The goal is to find the biaxial strain in the (0001) plane at which the mean nearest-neighbour distance of W2Se3S (P3m1) comes to 2.4968 Å, give or take 0.0008 Å. The tool for this is GFN1-xTB, run in tblite. Runs were possible at a fixed set of values, namely -0.75, 0, +0.75 and +1.5 %.

At +0.75 %, the first calculation yields 2.4913 Å. So far the value is too low. Physics tells us that stretching a crystal usually moves its atoms apart. That points the search toward +1.5 %. The run there gives 2.4966 Å. This result is close enough to the target of 2.4968 Å. The search is over after two runs.